Among 13 selenium-doped crystals, I want the one whose substitution energy comes to 3.21 eV within 0.20 eV. The substitution energy is calculated with PET-MAD-S 1.6 in UPET, candidate by candidate. Earlier calculations give the following change in volume per atom for the candidates:

```
candidate  crystal structure                      defect  change in volume (%)
Ti2N                I4_1/amd  Se-doped, cell of 30 atoms                 4.893
InAlSb2                P-4m2  Se-doped, cell of 32 atoms                -0.902
SnTe               rock salt  Se-doped, cell of 32 atoms                -0.215
AlGaSbP                  R3m  Se-doped, cell of 28 atoms                 1.790
Ga3Sb2As                P3m1  Se-doped, cell of 24 atoms                -0.768
HfTaN2                 P-6m2  Se-doped, cell of 36 atoms                 4.359
ZrTe                 WC type  Se-doped, cell of 36 atoms                -0.917
NbN                NiAs type  Se-doped, cell of 36 atoms                 3.731
GaAlAs2                   Cm  Se-doped, cell of 32 atoms                 0.553
Sr3Ge2As4             P2_1/c  Se-doped, cell of 36 atoms                 0.158
NiSbS                  P2_13  Se-doped, cell of 24 atoms                 1.113
ZrTa5C6                P-3m1  Se-doped, cell of 48 atoms                 2.513
Mg3TeC                 Pm-3m  Se-doped, cell of 40 atoms                -1.009
```

I go by a trend from earlier results for selenium-doped crystals: the ones with a larger change in volume per atom mostly also have a higher substitution energy. Run 1 is Se-doped SnTe, giving -0.21 eV. Too low. I switch to a larger change in volume per atom, choosing Se-doped ZrTa5C6 at 2.513 %: 2.26 eV. Taking the last two results as a straight line, the target lies at a change in volume per atom near 3.562 %, so I calculate Se-doped NbN (3.731 %) next: 5.11 eV. No match found. I made three runs in total. The data so far and the search rule suggest the crystal should have a change in volume per atom from 2.513 % to 3.731 %, but every candidate left untried falls outside that range. The closest was Se-doped ZrTa5C6 (2.26 eV).